## Tuning the mean nearest-neighbour distance of GaAlP2 (P3m1) by biaxial strain in the (0001) plane

We look for the biaxial strain in the (0001) plane at which the mean nearest-neighbour distance of GaAlP2 (P3m1) reaches 2.3869 Å, within 0.0010 Å, using r2SCAN in GPAW 26.7.0. Any run has to use one of -2, -1, 0, +1 and +2 %.

The first run, at +1 %, gives 2.3831 Å.

It is known that stretching a crystal usually moves its atoms apart. As the current value is too low, the search moves to +2 % and obtains 2.3866 Å. That is close enough to the target of 2.3869 Å, and the search stops here.